For EuMnCoAs2 (I-4m2), the strain along [110] under uniaxial stress is varied until the transverse strain comes within 0.10 % of -0.40 %. All runs use PBEsol in the unnamed plane-wave code. Runs are available only at -2.4, -1.2, +1.2 and +2.4 %.

The first run, at +2.4 %, gives -0.82 %. So far the result is too low. Since a crystal that is stretched in one direction usually shrinks across it, the search moves to +1.2 %. The value there is -0.43 %. The search ends here, after two runs. The result is within the tolerance.